Setting biaxial strain in the (001) plane so that Li2CdSiO4 (C2/m) has the wanted in-plane stress

We look for the biaxial strain in the (001) plane that brings the in-plane stress of Li2CdSiO4 (C2/m) to 2.564 GPa, within 0.500 GPa, calculating each setting with PBE in CP2K 2026.2. Only the settings -2.4, -1.2, +1.2 and +2.4 % are available, so the search is limited to these values.

We start at -2.4 % and get -5.675 GPa. So far the result is too low. We know that more stretching needs more tensile stress, so the next run uses +1.2 %. It gives 2.319 GPa. That is within the tolerance, and the search ends after two runs.